The task is to find a crystal with a band gap of 3.92 eV among 15 crystals that contain scandium. A result within 0.20 eV counts. We run LDA in VASP, one candidate at a time. Before we start, here is the mean nearest-neighbour distance of each candidate, taken from earlier calculations.

```
candidate           mean nearest-neighbour distance (Å)
YScO3 (P3m1)                                       2.14
YSc4InN6 (Cmmm)                                    2.20
Lu2ScGaO6 (P-6m2)                                  2.01
YScAl2O6 (P-3m1)                                   1.91
ScIn3 (Cu3Au type)                                 3.11
ScAl3N4 (P3m1)                                     1.90
ScZnAlO4 (R3m)                                     1.91
Y6ScGaN8 (C2/m)                                    2.32
Sc3InN4 (Pmmm)                                     2.22
ScN (P6_3/mmc)                                     2.12
LuScTa2O8 (I-4m2)                                  1.89
ScF3 (R-3c)                                        1.99
KSc3VP4 (P-43m)                                    2.46
Sc3PO7 (R3m)                                       1.78
YSc2Al2N5 (I4mm)                                   2.07
```

We can use a trend seen in crystals that contain scandium. Those with a larger mean nearest-neighbour distance mostly have a smaller band gap.

We begin with YScO3. Its calculated band gap is 3.63 eV. Since the value is too low, a crystal with a smaller mean nearest-neighbour distance is chosen next. This is ScN, with 2.12 Å, and it gives 0.22 eV. This is a setback. ScN took us away from the target, against the rule of thumb. The mean nearest-neighbour distance alone does not decide the result. We go on. To bring the value up, the next candidate has a smaller mean nearest-neighbour distance: Sc3PO7 (1.78 Å). The result is 4.68 eV. Fit a straight line to the last two points. The target falls at a mean nearest-neighbour distance of roughly 1.84 Å. We pick LuScTa2O8 (1.89 Å), the nearest one left. We get 3.91 eV. That is our crystal. In total we made four runs.